**Crystals of space group I-42m: matching a target formation energy**

Which of 10 crystals of space group I-42m has a formation energy of -3.336 eV/atom, within 0.100 eV/atom? Each candidate is calculated in turn. The calculations use MACE-MPA-0 in MACE 0.3.16. Earlier calculations give the volume per atom of each candidate. The table lists them.

<table>
<tr><th>candidate</th><th>volume per atom (Å³)</th></tr>
<tr><td>Al4AsP3</td><td>21.285</td></tr>
<tr><td>KNb2BiO6</td><td>13.521</td></tr>
<tr><td>NaMn2InTe4</td><td>35.703</td></tr>
<tr><td>BaTiAl2O6</td><td>11.102</td></tr>
<tr><td>Cu2HgSiTe4</td><td>29.117</td></tr>
<tr><td>SrLaTi2O6</td><td>12.332</td></tr>
<tr><td>Hf3TiO8</td><td>11.055</td></tr>
<tr><td>BaHfAl2O6</td><td>11.113</td></tr>
<tr><td>BaZrAl2O6</td><td>11.154</td></tr>
<tr><td>LuYAl2O6</td><td>10.113</td></tr>
</table>

Among crystals of space group I-42m, a larger volume per atom mostly goes with a higher formation energy. Earlier results show this. The choice of candidate follows from it.

A first calculation for BaTiAl2O6 gives -2.812 eV/atom.

The result is above the target. So a crystal with a smaller volume per atom comes next: LuYAl2O6, at 10.113 Å³. It yields -3.417 eV/atom.

The match is found. The search ends here, after two runs.